This search looks for the pressure that gives Si3Ge2SnC2 (Cm) a density of 4.852 g/cm³, to within 0.010 g/cm³. Each run is a PBEsol calculation in GPAW. The possible settings are 0, 1.5, 3 and 6 GPa. Values between them were not calculated.

The first run is made at 3 GPa. The result is 4.987 g/cm³.

The result so far was too high. Since pressure raises the density, the next run used 0 GPa. It gave 4.846 g/cm³.

This is within the tolerance, and the search ended.